Which biaxial strain in the (10-10) plane gives the wanted maximum zone-centre phonon frequency without LO shift for GaN (wurtzite)

This search looks for the biaxial strain in the (10-10) plane that gives GaN (wurtzite) a maximum zone-centre phonon frequency without LO shift of 670.6 cm⁻¹. The tolerance is 3.0 cm⁻¹. Each run uses WC in SIESTA 5.4.2. Settings are fixed in advance. They are 0, +1, +2 and +3 %, and runs are possible at these only.

First run: at 0 %, the value is 677.7 cm⁻¹. Run one sat at the edge of the available settings. It came out too high. The remaining candidates all lie on one side. Next is +1 %. Its value is 660.8 cm⁻¹. The target, 670.6 cm⁻¹, sits between two neighbouring settings. These are 0 % and +1 %. Each result is outside the tolerance. 0 % gives the nearer value, 677.7 cm⁻¹. Interpolating between them gives roughly +0.4 %.